Our question is which of 15 crystals of space group R3m has an elastic constant C44 of 23.16 GPa, allowing a tolerance of 2.00 GPa. We calculate the elastic constant C44 with MACE-MPA-0 in MACE, one candidate after another.

We can draw on earlier calculations here, since they give the volume per atom of every candidate. The table that follows summarizes them.

```
candidate     volume per atom (Å³)
Co2NiPt                      12.53
SrCaRh3O8                    13.70
AlCu2Ag2                     15.21
Al4GaSb5                     29.89
Zr3Hf2Pb5O15                 15.06
GaInSbN                      22.22
Ga2CO                        12.65
InAlSb2                      32.88
AlGaSbP                      25.20
Al2In3Sb4P                   31.38
Al4Ga4AsP3N4                 16.10
MgAlGa3CdO8                  11.08
Al7GaCu4                     16.19
Zr2CoAuSn2                   21.11
Ge2Sn5C3                     21.21
```

Earlier work on crystals of space group R3m shows a trend that helps here, since a larger volume per atom tends to come with a lower elastic constant C44. Following this trend, we can pick the next candidate more sensibly.

The first candidate is MgAlGa3CdO8, and the calculation gives an elastic constant C44 of 58.04 GPa. This is too high, so we next try a crystal with a larger volume per atom: AlGaSbP, whose volume per atom is 25.20 Å³. It gives 27.20 GPa. The result is too high. Following our rule, we turn to Al4GaSb5, which has a larger volume per atom of 29.89 Å³, and obtain 22.21 GPa. That is close enough to 23.16 GPa, which makes this crystal the one we wanted. We needed three runs to find it.